We ask at which pressure the maximum zone-centre phonon frequency without LO shift of In2Ge2O7 (Fd-3m) reaches 797.95 cm⁻¹, within 1.00 cm⁻¹, and answer with PBEsol calculations in VASP 6.6.1. Runs are available at 0, 1.5, 3 and 4.5 GPa and at no other setting.

At 0 GPa, the first calculation yields 782.19 cm⁻¹. With the first run at an end setting already too low, the search continues in the one direction left open. It tries 1.5 GPa and obtains 789.59 cm⁻¹.

The last two runs define a straight line that hits the target at about 3.2 GPa. We calculate at the nearest available setting, 3 GPa, which gives 797.37 cm⁻¹. The value is close enough to the target, so the search concludes after three runs.

The table below lists every run described above, in the order we carry them out.

| pressure (GPa) | max. phonon at Γ, no LO shift (cm⁻¹) |
|---|---|
| 0 | 782.19 |
| 1.5 | 789.59 |
| 3 | 797.37 |